VASP 6.6.1 calculations with PBE+D3(BJ) guide the search. The target is a density of 5.059 g/cm³ for Al4Te3Se3 (P2/m), within 0.007 g/cm³. We vary the biaxial strain in the (001) plane. We can run the calculation only at -1.5, -0.75, 0, +0.75 and +1.5 %.

The first run, at 0 %, gives 5.086 g/cm³.
Our current result is too high. Because stretching a crystal usually lowers its density, we choose +1.5 % next. That run gives 5.022 g/cm³.
The last two runs give a linear estimate of about +0.63 %. We choose +0.75 %, the closest setting, and find 5.056 g/cm³.
The result is within the tolerance, so no further run is needed.